Which of these 9 crystals of space group Pm-3m has a longitudinal speed of sound of 5.2 km/s, within 0.2 km/s? The longitudinal speed of sound is calculated with PET-OMAD-S in UPET 0.3.1, one candidate at a time. From earlier calculations, the candidates have the following values of volume per atom:

```
candidate  volume per atom (Å³)
Sb                         28.7
Ba3PbSe4                   33.7
HfNb3CN3                   10.8
La3YS4                     23.4
Lu3TlC                     21.1
Cs4ClF3                    31.2
Zr3TaC4                    12.2
CaCd3F8                    13.1
Y3TiN4                     13.1
```

Among crystals of space group Pm-3m, a larger volume per atom has mostly gone with a lower longitudinal speed of sound in earlier results, and the search uses that as a guide.

1. Starting with HfNb3CN3, we get 7.1 km/s.
2. That is too high, so next comes a crystal with a larger volume per atom: Lu3TlC, at 21.1 Å³. It gives 3.9 km/s.
3. That is too low, so next comes a crystal with a smaller volume per atom: CaCd3F8, at 13.1 Å³. It gives 5.1 km/s.

This is the crystal the search was after, found after three runs.